### Selection of crystals that contain lead by mean nearest-neighbour distance

Question: which of 14 crystals that contain lead has a mean nearest-neighbour distance of 2.3286 Å, within 0.0400 Å? Method: OFR2 in VASP, one candidate per run. The mean atomic mass is available for all candidates before the search. The list follows.

\begin{tabular}{lr}
\hline
candidate & mean atomic mass (u) \\
\hline
BaPbO3 (R3m) & 79 \\
ZrPb2 (P2\_1/m) & 169 \\
MgPb2SeS2 (P-3m1) & 97 \\
MnCo2Pb (Heusler) & 95 \\
PbTe (NiAs type) & 167 \\
SrPb3 (Cu3Au type) & 177 \\
SrYPb6 (Fm-3m) & 177 \\
Pb2SeS (P4/mmm) & 131 \\
HgPb2SeS2 (P-3m1) & 126 \\
Hf2PbC (P6\_3/mmc) & 144 \\
YPb3 (Cu3Au type) & 178 \\
CdPb2SeS2 (P-3m1) & 112 \\
HfPb2 (Cmcm) & 198 \\
ZrHfPb4 (P-1) & 183 \\
\hline
\end{tabular}

Earlier results for crystals that contain lead show that a higher mean atomic mass mostly goes with a larger mean nearest-neighbour distance. This guides the choice of candidates.

1. YPb3 is calculated first. It gives 3.3988 Å.
2. The result is above the target. The next candidate should have a lower mean atomic mass. BaPbO3, at 79 u, gives 2.3177 Å.

This crystal is the one sought. The search ends.